**Searching crystals of space group I4_1/amd for a chosen formation energy**

This example searches 11 crystals of space group I4_1/amd for a formation energy of -3.076 eV/atom, within 0.100 eV/atom. Using SIESTA with LDA, we calculate the candidates one by one.

For each candidate, the volume per atom is known from earlier calculations:

```
candidate  volume per atom (Å³)
BSbO4                      9.16
NiO2                       9.66
YAsO4                     12.79
HfO2                      13.51
Si2Sn                     24.12
InAgSe2                   21.48
SiO2                       8.46
CuO2                      10.36
Si2Ge                     20.66
ZrC2                      16.13
SnO2                      13.70
```

Among crystals of space group I4_1/amd, earlier results show a general pattern: where the volume per atom is larger, the formation energy is mostly higher as well. This helps guide the search.

Our first choice is NiO2, and its formation energy turns out to be -0.880 eV/atom. This is too high, so a crystal with a smaller volume per atom comes next: SiO2, with 8.46 Å³. It gives -3.061 eV/atom. With this result the search ends: this crystal is the one that was looked for.